Calculations with PBEsol in Quantum ESPRESSO 7.5 are used to locate the strain along [110] under uniaxial stress at which AlCo (CsCl type) has a maximum zone-centre phonon frequency without LO shift of 350.1 cm⁻¹, within 0.4 cm⁻¹. Calculations are available only at 0, +0.75, +1.5 and +2.25 %.

The first run, at +1.5 %, gives 347.4 cm⁻¹. The result lies below the target. To find out which way to move, a second run is made at +2.25 %, giving 350.2 cm⁻¹. With this result inside the tolerance, the search is complete.